The biaxial strain in the (010) plane at which the volume per atom of PdSi (Pnma) comes to 14.677 Å³, within 0.005 Å³, is sought. Calculations were performed with PBEsol in GPAW. No settings other than 0, +0.8, +1.6 and +2.4 % were considered in the calculations.

The value obtained in the first run, at +0.8 %, is 14.651 Å³. The next run used +2.4 %, which gave 14.701 Å³. This setting was chosen on the side indicated by physics, since stretching a crystal usually gives it more volume and the preceding value was too low. The target is estimated at about +1.63 % by a straight line through the two latest runs. The nearest setting that can be used is +1.6 %, and it gives 14.675 Å³. This value lies within the tolerance, so the search was concluded after three runs.